Finding the strain along [010] under uniaxial stress that gives WMoSiN (Pmm2) the wanted density

At which strain along [010] under uniaxial stress does the density of WMoSiN (Pmm2) reach 10.463 g/cm³, within 0.007 g/cm³? We answered this with calculations using PBEsol in GPAW. Calculations are available only at 0, +1, +2 and +3 %, so the answer is limited to these settings.

The search began at 0 %, where the value is 10.600 g/cm³. Given that stretching a crystal usually lowers its density, a value that is too high points toward +2 %, and the run there gave 10.506 g/cm³. The last two runs, joined by a straight line, suggest roughly +2.9 %, and the nearest setting we could use, +3 %, yields 10.459 g/cm³. The result falls within the tolerance, so no further runs are needed. In total the search took three runs.